The aim is to find the share of Ga replaced by Sc at which the lattice parameter a of AlGa3O6 (R3) reaches 5.17 Å, within 0.01 Å. This is determined from PBE calculations in VASP 6.6.1. No runs can be made at settings other than 0, 33.3, 66.7 and 100 %.

The search begins at 33.3 %, which gives 5.07 Å. The result lies below the target. With only one run the trend is unknown, so 66.7 % is tried next and gives 5.17 Å. The value falls inside the tolerance, which ends the search.